At which thickness of a film with (11-20) faces does the surface energy of ScAlGaN3 (P3m1) reach 1.626 J/m², within 0.008 J/m²? Calculations with PBEsol in VASP 6.6.1 answer this. Only the values 4.8, 6.4, 8.1 and 9.7 Å can be sampled in the calculations.

A first run at 6.4 Å yields 1.664 J/m².

This is too high. One run does not show which way to go, so a second run is made at 8.1 Å. It gives 1.658 J/m².

The value moved toward the target but did not reach it. The next run goes further, to 9.7 Å. It gives 1.627 J/m².

This is within the tolerance of the target. The search ends here.